The search looks for the pressure that brings the density of SnTe (rock salt) to 6.33 g/cm³ within 0.01 g/cm³, using PW91 calculations in Quantum ESPRESSO. Each run must use one of the following settings: 0, 0.5, 1, 1.5 and 2 GPa.

A first run at 0 GPa yields 6.26 g/cm³.

The current value is too low. Since pressure raises the density, the next run uses 0.5 GPa, which gives 6.33 g/cm³. With this result inside the tolerance, the search for 6.33 g/cm³ is complete.